Finding the biaxial strain in the (0001) plane that gives ZrTi2MoN4 (R3m) a prescribed mean nearest-neighbour distance

The question to be answered is at which biaxial strain in the (0001) plane the mean nearest-neighbour distance of ZrTi2MoN4 (R3m) reaches 2.127 Å, within 0.001 Å. It is answered by calculations with PBEsol in VASP 6.6.1. It is assumed that runs are possible at -1.5, -1, -0.5 and 0 % and at no other settings.

The first run, at 0 %, gives 2.136 Å. The next setting is fixed by the observation that stretching a crystal usually moves its atoms apart. As the present value is too high, the run is made at -0.5 %. It gives 2.132 Å. The linear estimate from the last two runs is about -1.13 %. Since -1 % is the nearest available setting, it is chosen, and it gives 2.127 Å. Since this lies within the tolerance, no further run is needed.